How the biaxial strain in the (001) plane changes the in-plane stress of AuSn2 (Pbca)

Which biaxial strain in the (001) plane gives AuSn2 (Pbca) an in-plane stress of 0.51 GPa? We accept any result within 0.08 GPa. To find out, we run PET-MAD-S 1.6 calculations in UPET. Keep in mind that only a few settings are available. They are -1.5, -0.75, +0.75 and +1.5 %.

First we try −1.5 %. We obtain −0.40 GPa. The current value is too low. Here the physics helps, since more stretching needs more tensile stress. The next setting is therefore −0.75 %. It gives −0.30 GPa.

We moved in the right direction, but not far enough. The next run is further on, at +0.75 %. It gives 0.52 GPa. That is what we wanted. The target of 0.51 GPa is reached within the tolerance, and the search ends after three runs.